For TiAl2Bi3O9 (P4/mmm), the pressure is sought at which the lattice parameter a equals 3.78 Å to within 0.01 Å. Each run uses LDA in SIESTA. Calculations are available only at 0, 4, 8 and 12 GPa.

A first calculation at 8 GPa gives 3.76 Å. It is known that pressure usually shortens the lattice parameters. With the value so far too low, the search moves to 4 GPa, which yields 3.78 Å. This run is within the tolerance, and the search concludes after two runs.